This section asks which biaxial strain in the plane normal to [001] gives Zr (hcp) a volume per atom of 22.19 Å³, within 0.05 Å³. Each run is a PBEsol calculation in the unnamed plane-wave code. Runs are only possible at the following settings: -3, -2.5, -2, -1.5, -1, -0.5, 0, +0.5, +1.5, +2.5 and +3 %.

Our first run is at 0 % and gives 22.47 Å³.

It is well established that stretching a crystal usually gives it more volume. With the current value too high, the sensible next choice is −1.5 %, and it yields 22.10 Å³.

From a linear estimate based on the last two runs, the target lies at about −1.14 %. Running at −1 %, the nearest available setting, yields 22.22 Å³.

The result falls within the tolerance, which completes the search in three runs.